### Search over biaxial strain in the (001) plane for a target strain normal to the plane in V5SiB2 (I4/mcm)

This entry tracks a search over biaxial strain in the (001) plane for V5SiB2 (I4/mcm). The target is a strain normal to the plane of -1.1 % within 0.1 %, and each run uses PBEsol in GPAW. We can run at -2, -1, +1 and +2 %, with nothing in between.

The search starts at +1 %, which gives -0.6 %. Current result is too high, and a crystal that is stretched in a plane usually gets thinner across it. That points to +2 %, which comes out at -1.1 %. This meets the tolerance. Search finished.